Tuning the longitudinal speed of sound of ScIn3O6 (R3) by share of In replaced by Al

Target: a longitudinal speed of sound of 6.3 km/s for ScIn3O6 (R3), within 0.2 km/s. The setting varied is share of In replaced by Al, and the longitudinal speed of sound is calculated with PBEsol using VASP 6.6.1. Only the following settings can be checked: 0, 33.3, 66.7 and 100 %.

Run 1 was made at 33.3 % and gave 7.0 km/s.
A second point is needed to find the direction, as the value is too high. At 66.7 % it is 7.9 km/s.
The next setting comes from a straight line through the last two runs, which hits the target at roughly 7 %. Nearest available is 0 %, with 6.3 km/s.
This lies within tolerance of the target of 6.3 km/s, and the search ends after three runs.